Among 9 crystals of the Cu3Au type, the aim was to find one with a transverse speed of sound of 3.23 km/s within 0.10 km/s. The transverse speed of sound was calculated for one candidate at a time with PBEsol in GPAW. Values of the volume per atom from earlier calculations are given for all candidates in the table that follows.

| candidate | volume per atom (Å³) |
|---|---|
| YGa3 | 18.6 |
| Ni3Si | 10.4 |
| CaTl3 | 26.8 |
| InPt3 | 15.9 |
| YTl3 | 25.3 |
| Ni3Cu | 10.6 |
| YIn3 | 23.6 |
| YAl3 | 18.8 |
| NbZn3 | 14.5 |

Earlier results for crystals of the Cu3Au type showed that those with a larger volume per atom mostly had a lower transverse speed of sound. This guided the choice of candidates. The initial candidate, Ni3Si, gave a transverse speed of sound of 3.81 km/s. The result was too high, so a crystal with a larger volume per atom was chosen next: NbZn3, with a volume per atom of 14.5 Å³. It gave 3.16 km/s. The crystal NbZn3 met the target with 3.16 km/s, after two runs.